Target transverse speed of sound in crystals that contain caesium

Search among 10 crystals that contain caesium for a transverse speed of sound of 2.393 km/s (tolerance 0.050 km/s). Each candidate run separately, PBE in Quantum ESPRESSO. Mean nearest-neighbour distance for each candidate, from earlier calculations:

```
candidate,mean nearest-neighbour distance (Å)
CsPbBr3 (cubic perovskite),3.252
CsRbClF (P4mm),2.943
CsPbBrCl2 (P4/mmm),3.131
CsKGaAgF6 (F-43m),2.231
CsRbNa4B2O6 (Pmm2),1.900
CsRbSnI6 (F-43m),3.202
CsMnF3 (cubic perovskite),2.374
Cs2Rb2PCl (R-3m),3.470
CsPbCl3 (cubic perovskite),3.100
Cs2SiF6 (Fm-3m),2.064
```

For crystals that contain caesium, earlier results give a trend: where the mean nearest-neighbour distance is larger, the transverse speed of sound is mostly lower. The choice of candidates follows this.

1. The first candidate, Cs2SiF6, gives 1.294 km/s.
2. Below target, so smaller mean nearest-neighbour distance next: CsRbNa4B2O6, mean nearest-neighbour distance 1.900 Å, gives 2.411 km/s.

Accepted as the crystal looked for. Total: two runs.